# Finding the pressure at which In4Se3S (R3m) attains a chosen lattice parameter a

At what pressure does In4Se3S (R3m) reach a lattice parameter a of 3.997 Å, within 0.005 Å? I addressed this with a series of PBE+D3(BJ) calculations in VASP. Calculations can be carried out only at the following settings: 0, 1, 2 and 4 GPa.

My first run used 4 GPa and gave a value of 3.916 Å.

Given that pressure usually shortens the lattice parameters, and that the value so far was too low, the appropriate next setting was 1 GPa. At this setting I found 3.994 Å. With this value inside the tolerance, I stopped the search after two runs in total.